Which of 12 crystals of three elements has a shear modulus of 52.64 GPa, within 6.00 GPa? I calculate the shear modulus with HISS in the unnamed code, one candidate at a time.

I start from the volume per atom of each candidate, known from earlier calculations:

| candidate | structure | volume per atom (Å³) |
|---|---|---|
| TiAlAg2 | P4/mmm | 16.911 |
| Y3InO | Pm-3m | 21.636 |
| TiAlPt2 | P4/mmm | 14.521 |
| Al2CuIr | Heusler | 13.248 |
| CaSiO3 | cubic perovskite | 8.965 |
| Ti2VC3 | Immm | 9.377 |
| Zn2SeO | P-4m2 | 16.327 |
| Y3AlO | Pm-3m | 20.933 |
| Mg2Sc6O | Fm-3m | 21.019 |
| Cd2SeO | P-4m2 | 21.061 |
| BaMgAl3 | I-4m2 | 24.981 |
| In3BN4 | P-43m | 12.135 |

I choose the next candidate using a trend from earlier results: in crystals of three elements, a larger volume per atom mostly comes with a lower shear modulus. I begin the search with CaSiO3 and obtain a shear modulus of 179.82 GPa. The result lies above the target. Next I take Mg2Sc6O, with a larger volume per atom of 21.019 Å³, and obtain 46.20 GPa. A straight line through the last two results puts the target at a volume per atom of about 20.438 Å³. Of the crystals left, Y3AlO comes nearest, with 20.933 Å³, and it gives 56.68 GPa. This is the crystal I was looking for, so the search ends here.